Calculations with PBEsol in VASP are used to search 13 films that contain tellurium for one with an ionisation energy of 5.463 eV, within 0.040 eV. Only one candidate is calculated at a time. Earlier calculations provide the band gap for every candidate, as given in the following table.

```
candidate            crystal structure                     film  band gap (eV)
TlBiTe2(11-20)                    R-3m                    4.5 Å          0.948
Ge2TeS(010)                         Cm                   11.9 Å          0.675
Hg2TeS(11-20)                      R3m                    4.4 Å          1.279
Cd5Te4S(11-20)                     R3m                    4.5 Å          2.000
Zn5TeSe2S2(100)                   Imm2                    4.0 Å          1.856
Cd2Hg3Te3Se2(100)                 Imm2                    6.8 Å          0.811
Mg5Zn5Te4Se6(11-20)                  –  10 Å, Te at the surface          2.213
Ge3Te2S(010)                        Cm                    6.1 Å          0.455
BaCdTe2(110)                         –  10 Å, Cd at the surface          0.385
SnPb4Te5(11-20)                   R-3m                    9.1 Å          0.697
ZnTe(110)                  zinc blende                   17.2 Å          1.572
MgCd3Te2S2(11-20)                  R3m                    6.5 Å          1.697
CdHg4Te5(100)                    I-4m2                    6.9 Å          0.790
```

Earlier results for films that contain tellurium show a tendency for a larger band gap to go with a higher ionisation energy, and this tendency guides the search.

1. The search is begun with SnPb4Te5(11-20), for which 4.665 eV is obtained.
2. The value lies below the target. A candidate with a larger band gap is therefore needed, and Cd5Te4S(11-20), with 2.000 eV, is calculated, giving 5.488 eV.

This crystal meets the target within the tolerance, and no further candidates are examined after two runs.